The task is to find the strain along [11-20] under uniaxial stress at which Ga3AlN4 (P3m1) has a mean nearest-neighbour distance of 1.922 Å, to within 0.001 Å. The mean nearest-neighbour distance is calculated with PET-OMAD-S in UPET. The available settings are -2.25, -1.5, -0.75 and 0 %, and no other values can be run.

We start at 0 %. The result is 1.925 Å. It is known that stretching a crystal usually moves its atoms apart. Since the value so far is too high, this points the search toward -0.75 %, and that setting gives 1.922 Å. This meets the target of 1.922 Å within the tolerance, and the search ends.